The task in this exercise is to find the pressure that brings the lattice parameter a of ZrHfPb2O6 (P4/mmm) to 4.1139 Å, to within 0.0020 Å, using MACE-MPA-0+D3(BJ) as implemented in MACE. Calculations are available only at the following settings: 0, 2, 4 and 6 GPa.

A first calculation at 4 GPa returns 4.1297 Å.

The value so far is too high. Because pressure usually shortens the lattice parameters, the next setting should lie on the side this indicates, so we try 6 GPa. It gives 4.1153 Å.

With this result inside the tolerance, the search ends after two runs.